### Search among crystals that contain silicon for a crystal with a prescribed density

The search concerned 9 crystals that contain silicon. A density of 12.3 g/cm³, with a tolerance of 0.1 g/cm³, was to be found, and the candidates were calculated one at a time at the PBEsol level with VASP.

For all candidates, the mean atomic mass was known beforehand. The values are given below.

\begin{tabular}{lrr}
\hline
candidate & structure & mean atomic mass (u) \\
\hline
NbRhSi & half-Heusler & 74.63 \\
Ti2TaNbSi8 & C222 & 49.52 \\
Si3GeSn2 & I-4m2 & 65.72 \\
TaCr3Si4 & R3 & 56.16 \\
Si4Ge5Pb & Imm2 & 68.27 \\
HgPtSi & half-Heusler & 141.25 \\
Zr2SiGe3 & Cm & 71.40 \\
TiSi & zinc blende & 37.98 \\
HfTiSi2 & Pmc2\_1 & 70.63 \\
\hline
\end{tabular}

For crystals that contain silicon, it was found earlier that the density is mostly higher where the mean atomic mass is higher. This trend is used in selecting candidates.

A first calculation for Si3GeSn2 gave 4.4 g/cm³.

Since the last result was too low, a candidate with a higher mean atomic mass was taken. For NbRhSi (74.63 u), 7.5 g/cm³ was obtained.

A result below the target was obtained, so HgPtSi was selected, having a higher mean atomic mass of 141.25 u. The calculation gave 12.2 g/cm³.

The target of 12.3 g/cm³ is thus met within the tolerance, and the search is concluded after three runs.